## Matching a desired minimum direct gap within crystals that contain nitrogen

The question is which of 8 crystals that contain nitrogen has a minimum direct gap of 2.26 eV, within 0.08 eV. Candidates were calculated one after another with HSE06@PBE using GPAW 26.7.0. The structures used had been relaxed beforehand with r2SCAN.

The mean atomic mass of each candidate is already known and is listed below.

| candidate | structure | mean atomic mass (u) |
|---|---|---|
| LiSnN | P6_3mc | 46.6 |
| Ge3Sn3N8 | P-6 | 49.0 |
| Al5GaN6 | Amm2 | 24.1 |
| Al5InN6 | Cm | 27.8 |
| InAlN2 | Cm | 42.5 |
| NaNO3 | R3m | 17.0 |
| HfMoN2O2 | C2/m | 55.7 |
| AlGa7N8 | Cm | 39.2 |

The selection was guided by earlier results for crystals that contain nitrogen, in which a higher mean atomic mass is mostly accompanied by a smaller minimum direct gap.

A value of 3.92 eV was obtained for the first candidate, Al5InN6. The target having been exceeded, LiSnN was chosen for its higher mean atomic mass of 46.6 u. Its calculation gave 2.32 eV. With this, the sought crystal was found after two runs in total.